The question is which of 13 crystals that contain sulfur has a band gap of 0.80 eV, within 0.02 eV. The band gap is calculated one candidate at a time with HSE06@PBE in GPAW 26.7.0. The atomic positions and cell shapes were taken from a prior PBE+D3(BJ) relaxation. The table below lists the mean atomic mass of each candidate, which is already known.

```
candidate      structure  mean atomic mass (u)
Hf5Se7S3              Cm                   103
In6Te2SeS3            Cm                    93
W2TeS3            Pmn2_1                    99
Bi2SeS2             P2/m                   112
W3MoS8             P-6m2                    75
ZrS2           CdI2 type                    52
Sb8Te4SeS7            Pm                    89
In2SeS              P2/m                    85
TaReMo2S8           Pmm2                    68
WMoS4               C2/m                    68
Ga3In9TeSe6S5       P31m                    84
WMo2Se4S2             Cm                    84
W4SeS7                Pm                    87
```

Earlier results indicate a rule for crystals that contain sulfur. Those with a higher mean atomic mass mostly show a smaller band gap. The search relies on this rule.

We start with In6Te2SeS3. The calculation gives 0.75 eV. Too low, so we move to a lower mean atomic mass. The candidate is Sb8Te4SeS7, at 89 u. The calculation yields 0.80 eV. The search stops at Sb8Te4SeS7. Its value of 0.80 eV lies close enough to 0.80 eV.